We search for the biaxial strain in the (100) plane that brings the mean nearest-neighbour distance of GaInAsP (Pmm2) to 2.475 Å within 0.001 Å, using PBE in VASP 6.6.1. We can run calculations only at -1, -0.5, 0, +0.5 and +1 %.

We start at -0.5 % and obtain 2.480 Å.

The current result is too high, and stretching a crystal usually moves its atoms apart. The search therefore tries -1 % next and obtains 2.475 Å. This is close enough to 2.475 Å to meet the tolerance, so no further runs follow.